Target: a band gap of 3.119 eV, within 0.100 eV, among 15 crystals of space group R3m. Each candidate is calculated in turn with WC in GPAW. From earlier calculations, the mean nearest-neighbour distance of each candidate is:

```json
[
  {"candidate": "NaSeCN", "mean nearest-neighbour distance (Å)": 1.694},
  {"candidate": "AgGaS2", "mean nearest-neighbour distance (Å)": 2.422},
  {"candidate": "SrAsH", "mean nearest-neighbour distance (Å)": 1.955},
  {"candidate": "Be3CdSe3S", "mean nearest-neighbour distance (Å)": 2.239},
  {"candidate": "ZrSiC2", "mean nearest-neighbour distance (Å)": 1.971},
  {"candidate": "CaZnO2", "mean nearest-neighbour distance (Å)": 2.024},
  {"candidate": "GaAlSb2", "mean nearest-neighbour distance (Å)": 2.652},
  {"candidate": "AlGaSbAs", "mean nearest-neighbour distance (Å)": 2.516},
  {"candidate": "PtGeTeS", "mean nearest-neighbour distance (Å)": 2.621},
  {"candidate": "AlAgS2", "mean nearest-neighbour distance (Å)": 2.398},
  {"candidate": "Ga3InSbP3", "mean nearest-neighbour distance (Å)": 2.448},
  {"candidate": "NaCSN", "mean nearest-neighbour distance (Å)": 1.643},
  {"candidate": "Cd2AsCl", "mean nearest-neighbour distance (Å)": 2.594},
  {"candidate": "GaInP2", "mean nearest-neighbour distance (Å)": 2.415},
  {"candidate": "GaInAs2", "mean nearest-neighbour distance (Å)": 2.506}
]
```

As earlier results for crystals of space group R3m show, a larger mean nearest-neighbour distance usually means a smaller band gap. Candidates are chosen with this in mind.

The first candidate is AgGaS2, and its band gap comes out as 0.578 eV. The value is below target. A smaller mean nearest-neighbour distance should help, so NaSeCN (mean nearest-neighbour distance 1.694 Å) was run next and gives 3.169 eV. Since this crystal fits, the search stops after two runs.